Which of 10 crystals of three elements has a band gap of 0.7 eV, within 0.1 eV? To find out, the band gap is calculated with WC in GPAW, one candidate at a time. All geometries had first been relaxed with PBEsol, a different method from the one used here. For each candidate, the table below gives its mean atomic mass, which is known beforehand.

```
candidate	structure	mean atomic mass (u)
HgSnS2	P-4m2	95.9
AlGa3O6	Cm	33.2
YInO3	R32	50.3
TiAl2W	Cmmm	71.4
CaBe2N2	P-3m1	17.2
AlGa5N6	R3	38.3
CoNiRu	I4mm	72.9
Si2GeO6	C222	25.0
SrCd2P2	P-3m1	74.9
CaMg2Sb2	P-3m1	66.4
```

Among crystals of three elements, a higher mean atomic mass has mostly gone with a smaller band gap in earlier results, and the search uses this to pick candidates. First up is Si2GeO6, which gives 4.7 eV. The result lies above the target. We move to a crystal with a higher mean atomic mass, HgSnS2 (95.9 u), and get 0.0 eV. The result lies below the target. We move to a crystal with a lower mean atomic mass, CoNiRu (72.9 u), and get 0.0 eV. The value is below the target, so the next choice is TiAl2W, with a lower mean atomic mass of 71.4 u, and it gives 0.0 eV. Since the result is too low, the search turns to CaMg2Sb2, whose mean atomic mass is lower at 66.4 u. Its result is 0.7 eV. This time the value, 0.7 eV for CaMg2Sb2, lies within tolerance, so the search stops after five runs.